At which strain along [110] under uniaxial stress does the density of Ge (diamond) come to 5.06 g/cm³, within 0.01 g/cm³? Calculations with PBE in VASP 6.6.1 answer the question. The data set contains runs at -3.6, -2.4, -1.2 and 0 % only.

The first run, at 0 %, gives 4.99 g/cm³. The current value is too low, and stretching a crystal usually lowers its density. The search therefore continues with −2.4 %, where it finds 5.06 g/cm³. This lies within the tolerance, so the search stops.